This search aimed to find the strain along [0001] under uniaxial stress that brings the band gap of ScInCdO4 (R3m) to 3.330 eV, within 0.009 eV. All runs used PBE0 in the unnamed plane-wave code. The crystal structures had been relaxed with PBE before these calculations. Calculations could be set up at -1.5, 0, +1.5 and +3 % and at no other settings.

The first run, at +3 %, gave 3.139 eV.

After the first run at the end of the range gave too low a value, the only settings left were on one side of it. We ran 0 % next. The result was 3.264 eV.

The last two runs, joined by a straight line, pointed to about -1.6 %. The next run was at -1.5 %, the nearest available setting, and gave 3.324 eV.

It lay within the tolerance, and the search stopped there.